Out of 10 crystals of space group Cmmm, I looked for one with a density of states near the Fermi level of 0.473 states/eV per atom, within 0.006 states/eV per atom. Each candidate was calculated in turn using LAK in VASP. The crystal structures had already been relaxed with LDA before these calculations were done. The table below gives the mean atomic mass of every candidate, which was known beforehand.

```json
[
  {"candidate": "Ta4Si3Ge", "mean atomic mass (u)": 110},
  {"candidate": "NbRuO4", "mean atomic mass (u)": 43},
  {"candidate": "Mn2FePd3", "mean atomic mass (u)": 81},
  {"candidate": "Mn2FePt3", "mean atomic mass (u)": 125},
  {"candidate": "Ti4Si3Ge", "mean atomic mass (u)": 44},
  {"candidate": "TaSi", "mean atomic mass (u)": 105},
  {"candidate": "VRuO4", "mean atomic mass (u)": 36},
  {"candidate": "Mn2FeNi3", "mean atomic mass (u)": 57},
  {"candidate": "Hf4Si3Ge", "mean atomic mass (u)": 109},
  {"candidate": "TaRuO4", "mean atomic mass (u)": 58}
]
```

Among crystals of space group Cmmm, previous results show that the density of states near the Fermi level is mostly lower where the mean atomic mass is higher, so the choice was guided by the mean atomic mass.

The calculation for VRuO4, the first candidate, gives 0.495 states/eV per atom. The value is above the target, so the next candidate has a higher mean atomic mass. This is Ti4Si3Ge (44 u), which gives 0.474 states/eV per atom. This is close enough to 0.473 states/eV per atom to meet the tolerance, so this crystal is the one that was wanted.